The task was to find the pressure that brought the effective hole mass of Ti2Si3C5 (P3m1) to 1.84 mₑ, within 0.01 mₑ. Calculations were done with PBE in GPAW. Only the settings 0, 2, 4 and 8 GPa were accessible to the calculations.

The first run, at 2 GPa, gave 1.78 mₑ. Too low, with no direction known from one run: the next run was at 4 GPa and gave 1.72 mₑ.

A straight line through the last two runs reached the target at about 0.0 GPa. The nearest available setting was 0 GPa, which gave 1.84 mₑ. The value was within the tolerance, which ended the search.

The table below lists all runs described above, in the order in which they were made.

```
pressure (GPa)  hole mass (mₑ)
2                         1.78
4                         1.72
0                         1.84
```